# Matching a target band gap within crystals that contain lutetium

Using PBEsol in the unnamed code, we compute the band gap of 15 crystals that contain lutetium one by one until a candidate reaches 1.618 eV within 0.200 eV. We list the mean nearest-neighbour distance of all candidates, taken from earlier calculations, in the table below.

| candidate | mean nearest-neighbour distance (Å) |
|---|---|
| LuSe (NiAs type) | 2.8054 |
| Lu2SeO2 (P-3m1) | 2.3491 |
| Lu2Ge2O7 (Fd-3m) | 1.9638 |
| LuPt4P2 (P4_2/mnm) | 2.4134 |
| LaLuO3 (P-6m2) | 2.2855 |
| Lu2C2O7 (C2/m) | 1.5237 |
| LuAgAs4O12 (P-1) | 1.7471 |
| DyLuZn17 (R3m) | 2.5776 |
| LuAgSn (P-62m) | 2.8687 |
| LuScSiGeO7 (P1) | 1.7644 |
| Lu2Ti2O7 (Fd-3m) | 2.0022 |
| KCaLuH6 (P-6m2) | 2.2325 |
| LuAgSb4O12 (P-1) | 1.9759 |
| Lu2Se3 (Immm) | 2.7668 |
| Lu2Fe3Ru3Si4 (P2/m) | 2.4421 |

The choice of candidates follows a trend seen in earlier results for crystals that contain lutetium. In these, a larger mean nearest-neighbour distance usually comes with a smaller band gap.

1. The first candidate is Lu2Ge2O7, whose band gap comes out at 3.288 eV.
2. A larger mean nearest-neighbour distance should lower the result, so we calculate Lu2Fe3Ru3Si4, with 2.4421 Å, and find 0.000 eV.
3. A linear estimate from the last two results places the target near a mean nearest-neighbour distance of 2.2067 Å. The nearest remaining candidate, KCaLuH6 with 2.2325 Å, yields 1.757 eV.

The crystal thus meets the target of 1.618 eV, and no further candidate is needed.